Searching among crystals that contain indium for a wanted volume per atom

Which of 12 crystals that contain indium has a volume per atom of 28.730 Å³, within 0.800 Å³? To find out, the volume per atom is calculated for one candidate at a time with PET-OMat-S in UPET 0.3.1. The mean atomic mass is already known for every candidate, and the table below lists it.

| candidate | structure | mean atomic mass (u) |
|---|---|---|
| YAlInN3 | P4mm | 45 |
| YMgInAu | F-43m | 106 |
| GaInSb2 | P3m1 | 107 |
| Y3InN4 | Pm-3m | 55 |
| In3As2P | Imm2 | 88 |
| LaInPtSi2 | Pmm2 | 101 |
| In5As2P3 | R3m | 82 |
| Ga2In2Te3Se | Fmm2 | 104 |
| In3BP4 | P-43m | 60 |
| AlIn2Sb3 | P3m1 | 104 |
| TaInPt | half-Heusler | 164 |
| Al3GaIn4N8 | Cm | 45 |

Since earlier results for crystals that contain indium show that a higher mean atomic mass mostly goes with a larger volume per atom, the mean atomic mass of each candidate serves as a guide in choosing which one to try. Our first calculation is for In3BP4, and it returns a volume per atom of 21.888 Å³. The result falls short of the target. We therefore choose In5As2P3, with its higher mean atomic mass of 82 u, and the calculation gives 27.698 Å³. If the last two results are joined by a straight line, the target falls at a mean atomic mass of about 86 u. The nearest candidate still available is In3As2P, at 88 u, with a result of 28.545 Å³. With that, the search is over, since this crystal matches the target within the tolerance after three runs.